Finding the biaxial strain in the (001) plane that sets the volume per atom of CdS (zinc blende)

At which biaxial strain in the (001) plane does the volume per atom of CdS (zinc blende) reach 24.46 Å³, within 0.02 Å³? Calculations with PBEsol+D3 in SIESTA answer this. We can run the calculation at -1.2, 0, +1.2 and +2.4 % only.

At 0 %, the first run gives 24.27 Å³. The result is too low. Recall that stretching a crystal usually gives it more volume. We therefore try +1.2 % and get 24.39 Å³. A linear estimate from the last two runs gives about +1.9 %. The closest setting we can use is +2.4 %. The result is 24.46 Å³. The result is close enough to 24.46 Å³. The search ends after three runs.